Which of the crystals that contain scandium has the wanted maximum zone-centre phonon frequency without LO shift

Which of 13 crystals that contain scandium has a maximum zone-centre phonon frequency without LO shift of 509.98 cm⁻¹, within 20.00 cm⁻¹? The maximum zone-centre phonon frequency without LO shift is calculated with r2SCAN in the unnamed plane-wave code, one candidate at a time. From earlier calculations, the volume per atom is known for every candidate:

```
candidate,volume per atom (Å³)
ScPb2BiO6 (Fm-3m),14.149
ScNbC2 (R-3m),11.772
ScAl2InN4 (P4/mmm),10.373
LaSc2S4Cl (P4/mmm),28.672
ScAlGa2O6 (R3),9.803
Sc2In (P6_3/mmc),23.027
ScN (zinc blende),14.455
ScAl2BiO6 (I-42m),10.035
ScIrSi3 (I4mm),16.189
ScAlCu2O4 (P-3m1),11.307
Sc2InN3 (Immm),11.803
Sc2AlN3 (I4/mmm),10.488
LiSc2Rh (Heusler),17.516
```

In earlier results for crystals that contain scandium, crystals with a larger volume per atom mostly show a lower maximum zone-centre phonon frequency without LO shift, and the candidates are chosen accordingly. Sc2AlN3 is the first candidate. Its maximum zone-centre phonon frequency without LO shift is 737.71 cm⁻¹. Since the result is too high, LiSc2Rh is chosen for its larger volume per atom (17.516 Å³). It gives 400.11 cm⁻¹. Using a straight line through the last two results, the target volume per atom is about 15.229 Å³. Among the remaining candidates ScN is closest, at 14.455 Å³, and yields 499.79 cm⁻¹. That value lies within the tolerance, and the search among crystals ends here after three runs.